r2SCAN calculations in GPAW are used to find the strain along [1-100] under uniaxial stress that gives Al3Cu2 (P-3m1) a volume per atom of 14.726 Å³. A result within 0.007 Å³ counts as a match. The choice of setting is limited to 0, +0.8, +1.6 and +2.4 %.

The first calculation is done at 0 %. It gives 14.624 Å³. So far the result is too low. Since stretching a crystal usually gives it more volume, the search moves to +0.8 %. The value there is 14.672 Å³. A linear estimate from the last two runs puts the target near +1.70 %. The run is made at +1.6 %, the closest available setting. The result is 14.725 Å³. The search ends here, after three runs. The result is within the tolerance.